Search over biaxial strain in the (100) plane for a chosen in-plane stress of Cu3Ag3Sn2 (Pmm2)

The in-plane stress of Cu3Ag3Sn2 (Pmm2) depends on the biaxial strain in the (100) plane. The aim is a value of 1.2 GPa, within 0.2 GPa. The runs use LDA in the unnamed code. Calculations are available only at -1.5, -0.75, +0.75 and +1.5 %.

Run 1 is at -0.75 % and gives -1.0 GPa. A result that is too low calls for a change of setting. The change is chosen because more stretching needs more tensile stress. +0.75 % is taken next. It yields 0.7 GPa.

By a straight line through the last two results, the target lies at about +1.19 %. Of the available settings, +1.5 % is nearest. It yields 1.3 GPa. The result matches the target of 1.2 GPa within the tolerance. No further run is needed.